Target: a volume per atom of 14.37 Å³ for Al2PN (R3m), within 0.04 Å³. To get there, the biaxial strain in the (0001) plane is changed and each run is calculated in UPET with PET-OMat-S+D3(BJ). Calculations are limited to -2, -1, 0, +1 and +2 %.

The first setting tried is 0 %, which gives 14.78 Å³. So far the value is too high. Known from physics: stretching a crystal usually gives it more volume. Next run uses -1 % and gives 14.58 Å³. The last two runs, joined by a straight line, put the target near -2.1 %. Next is -2 %, the nearest available, with 14.36 Å³. That is within the tolerance of the target, so the search stops here.